For ZnS (zinc blende), which biaxial strain in the (111) plane gives a mean nearest-neighbour distance of 2.313 Å within 0.001 Å? Calculations with PBEsol in ABINIT 10.8.3 decide. Given: calculations can be carried out at -1, -0.5, 0, +0.5 and +1 % and at no intermediate or further setting.

Starting at 0 %: 2.319 Å. The value is too high. Given that stretching a crystal usually moves its atoms apart, the appropriate next setting is −0.5 %. The run with −0.5 % gives 2.313 Å. The result lies within the tolerance around the target 2.313 Å. The search stops after two runs.